# Search among crystals that contain selenium for a target effective hole mass

Among 12 crystals that contain selenium, one with an effective hole mass of 0.776 mₑ, within 0.030 mₑ, was sought. Each candidate was calculated in turn with rSCAN in VASP. Before these calculations, the structures had been relaxed with PBE+D3(BJ).

Each candidate's minimum direct gap, known from previous calculations, is shown in the table below.

| candidate | structure | minimum direct gap (eV) |
|---|---|---|
| WSe2 | P6_3/mmc | 1.67 |
| Sn2Se3S | C2/m | 1.03 |
| BiSb3Te4Se2 | Pm | 0.33 |
| In4Se3S | P3m1 | 0.77 |
| GaInSe2 | P6_3mc | 0.81 |
| Al4Se3S | P3m1 | 2.75 |
| W3MoTe2Se6 | Pmm2 | 1.05 |
| Sb2Se3 | Pnma | 1.01 |
| InSe | P-6m2 | 0.70 |
| W3MoTe4Se4 | Cm | 0.93 |
| WMoSe2S2 | P-6m2 | 0.75 |
| In2SeS | P-3m1 | 0.98 |

The choice was guided by earlier results for crystals that contain selenium, in which a larger minimum direct gap mostly went with a larger effective hole mass.

For GaInSe2, the first candidate, the effective hole mass came out as 0.216 mₑ. This was too low, so a crystal with a larger minimum direct gap came next: WSe2, whose minimum direct gap was 1.67 eV. It gave 0.782 mₑ. That result was within the tolerance, and the search among the crystals ended with this one.